We look for the pressure at which ZnS (zinc blende) has a band gap of 2.231 eV. A deviation of up to 0.020 eV is accepted. Each run is a PBE calculation with VASP 6.6.1. Runs can be done at 0, 2, 4 and 6 GPa and nowhere else. Any answer has to come from one of these settings.

At 6 GPa, the first calculation gives 2.339 eV.
Run one sat at the edge of the available settings. The value it gave was too high. So the search can only move one way from here. Next up is 4 GPa, which gives 2.240 eV.
That is within the tolerance of the target. The search ends here.